For Na3ClO (Pm-3m), we look for the biaxial strain in the (001) plane that gives a volume per atom of 18.19 Å³, to within 0.02 Å³. Each run is a PBEsol calculation in GPAW. The choice is restricted to 0, +0.5, +1 and +1.5 %, since these are the only settings at which a run can be made.

The search opens with a run at +1 %, which gives 18.35 Å³.

So far the value is too high. Physics gives a clear hint here: stretching a crystal usually gives it more volume. Following that hint, we move to +0.5 % and obtain 18.20 Å³.

That is close enough to the target of 18.19 Å³, so we stop.